## Finding the biaxial strain in the (110) plane that gives Cr3P (I-42m) the volume per atom we want

We want the biaxial strain in the (110) plane at which the volume per atom of Cr3P (I-42m) reaches 11.316 Å³, within 0.020 Å³, and we find it with PET-OMat-S calculations in UPET. The settings we can actually compute are -3, -2, -1 and 0 %, and that is the full list.

At 0 %, our first calculation gives 11.455 Å³.
Right now we are too high. Here the physics helps: stretching a crystal usually gives it more volume. That points us to −1 %, which gives 11.315 Å³.
Close enough: the result sits within the tolerance, so the search ends here.